For AuPt (WC type), the strain along [0001] under uniaxial stress is sought at which the density equals 20.50 g/cm³ within 0.01 g/cm³. The search uses MS2 as implemented in VASP. Calculations can be run only at the following settings: -1, -0.5, 0, +0.5 and +1 %.

The first run, at +0.5 %, gives 20.46 g/cm³.

It is known that stretching a crystal usually lowers its density. With the present value too low, the search therefore moves to 0 %, which returns 20.51 g/cm³.

That lies within tolerance of the target of 20.50 g/cm³, and the search stops after two runs.

An interpolation between runs places the exact value of 20.50 g/cm³ at around +0.100 %.